Objective: find the strain along [100] under uniaxial stress at which the band gap of GeSnSe2 (Pmc2_1) reaches 1.315 eV, within 0.010 eV. Method: GLLB-SC calculations in GPAW. The geometries used here come from an earlier relaxation with rev-vdW-DF2. The set of permitted settings is -2, -1, 0, +1 and +2 %. Runs outside this set are not possible.

The search starts at +1 %, which gives 1.291 eV.

The result is below the target. A second run at 0 % is needed to see which way to go, and it gives 1.212 eV.

Wrong direction. Next: +2 %, on the opposite side. Result: 1.347 eV.

The results for the adjacent settings +1 % and +2 % enclose 1.315 eV, yet each lies outside the tolerance. The closest result belongs to +1 % and amounts to 1.291 eV. Joining the two results by a straight line gives an estimate of about +1.4 % for the target.